### Finding a crystal with a given minimum direct gap among crystals of space group Cm

Which of 15 crystals of space group Cm has a minimum direct gap of 2.85 eV, within 0.10 eV? We calculate the minimum direct gap one candidate at a time with PBEsol in GPAW. Geometries were relaxed with r2SCAN before the runs reported here. The table below lists the mean atomic mass of each candidate, which is already known.

| candidate | mean atomic mass (u) |
|---|---|
| Sc2GeSnO7 | 35.75 |
| Zn2Al3InO8 | 32.47 |
| Ge2TeSe | 87.96 |
| AlGaIn2N4 | 47.80 |
| AlGaIn2As4 | 78.25 |
| CaMg2CdO4 | 33.14 |
| ZnCd3Te2Se2 | 101.97 |
| CaMg2CdTe4 | 88.94 |
| Ba2SrTi3O9 | 43.32 |
| BaSrHfTiO6 | 54.73 |
| ScZn2Al3O8 | 27.48 |
| Sc5InN6 | 35.30 |
| AlGaIn2P4 | 56.28 |
| ScAl3N4 | 22.74 |
| ZnCdHgTe3 | 126.86 |

Earlier results for crystals of space group Cm show that those with a higher mean atomic mass mostly have a smaller minimum direct gap. This guides the choice of candidates.

Starting from ZnCd3Te2Se2, the calculated minimum direct gap is 0.37 eV.

Since the result falls short, the next pick has a lower mean atomic mass: Sc5InN6 at 35.30 u, yielding 1.81 eV.

Too low. Moving to a lower mean atomic mass, we try ScAl3N4 (22.74 u) and get 3.65 eV.

The linear estimate from the last two results is a mean atomic mass of about 28.20 u. ScZn2Al3O8, with 27.48 u, is nearest among those left and gives 2.79 eV.

That matches the target of 2.85 eV, and the search among crystals stops here.